The task is to find which of 12 crystals of three elements has a maximum zone-centre phonon frequency without LO shift of 572.6 cm⁻¹, within 30.0 cm⁻¹. The maximum zone-centre phonon frequency without LO shift is calculated for one candidate at a time with CHGNet 0.3.0 in the chgnet package. The mean nearest-neighbour distance of each candidate is known from earlier calculations and is listed below.

| candidate | structure | mean nearest-neighbour distance (Å) |
|---|---|---|
| Cs2PtC2 | P-3m1 | 2.272 |
| W3MoO12 | Pmmm | 1.928 |
| CrMoO6 | P4/mmm | 1.852 |
| TaNO | P2_1/c | 2.033 |
| Ca2Ni3O5 | Immm | 2.059 |
| Sr2TiO4 | I4/mmm | 2.130 |
| VWO5 | Pmn2_1 | 1.838 |
| MoSnO4 | Pmn2_1 | 2.054 |
| CsPbF3 | cubic perovskite | 2.659 |
| Zn4SeS3 | P3m1 | 2.368 |
| IrRuO4 | Cmmm | 1.979 |
| SrTiO3 | P4mm | 2.079 |

For crystals of three elements, previous results indicate that the maximum zone-centre phonon frequency without LO shift is mostly lower when the mean nearest-neighbour distance is larger. This is used to order the candidates.

Starting with Ca2Ni3O5, the result was 503.0 cm⁻¹. Too low. Following the rule of thumb, TaNO was chosen next for its smaller mean nearest-neighbour distance of 2.033 Å, and it gave 690.0 cm⁻¹. Too high. Following the rule of thumb, MoSnO4 was chosen next for its larger mean nearest-neighbour distance of 2.054 Å, and it gave 591.9 cm⁻¹. This identifies the crystal in question, and no further candidates were examined.